Calculations with WC in SIESTA are made for one candidate after another, to find which of 14 crystals of space group Fm-3m has a mean nearest-neighbour distance of 2.2220 Å within 0.0400 Å. The mean atomic mass is already known for each candidate and is listed below.

```
candidate	mean atomic mass (u)
Ba2TiSiO6	44.7
Ba2HfTiO6	59.7
Ba2LaAsO6	58.4
Ba2TiSnO6	53.7
BaSrHf2O6	67.8
BaCaZr2O6	45.6
Cs2PdI6	126.0
K2MgZnF6	28.2
HgGeH6	34.9
Cs2AgSbCl6	70.8
Cs3GaCl6	68.1
K3SbBr6	71.8
Cu3Sn	77.3
Cs2LiInCl6	60.0
```

Among crystals of space group Fm-3m, a higher mean atomic mass has in earlier results mostly gone with a larger mean nearest-neighbour distance. The search makes use of this.

First, HgGeH6 is calculated, giving 1.7574 Å. This is too low, so a crystal with a higher mean atomic mass is taken next: Cs2LiInCl6, whose mean atomic mass is 60.0 u. It gives 2.7687 Å. A straight line through the last two results puts the target at a mean atomic mass of about 46.4 u. Of the candidates left, BaCaZr2O6 comes nearest (45.6 u), and it gives 2.2472 Å. With the target at 2.2220 Å, this result is close enough, and the search concludes with this crystal.